# Which strain along [010] under uniaxial stress gives TaNbO5 (C2/m) the transverse strain we want?

Calculations with PET-OMat-S, run in UPET, are used here to find the strain along [010] under uniaxial stress that brings the transverse strain of TaNbO5 (C2/m) to 0.33 % within 0.05 %. Runs are possible at -2, -1, +1 and +2 %, and at no other settings.

The first run, at +2 %, gives −0.13 %. It is well established that a crystal that is stretched in one direction usually shrinks across it. Given that the current value is too low, −1 % is the natural next choice, and it yields 0.20 %. A linear estimate puts the target at about −2.2 %. With −2 % as the closest available setting, the calculation returns 0.43 %. Here the search comes up empty. Results for the neighbouring settings −2 % and −1 % enclose the target of 0.33 %, but both miss the tolerance. Closest is −2 %, at 0.43 %, and a straight line between the two results meets the target near −1.6 %.

The table that follows gathers every run in this search, from first to last.

| strain (%) | transverse strain (%) |
|---|---|
| 2 | −0.13 |
| −1 | 0.20 |
| −2 | 0.43 |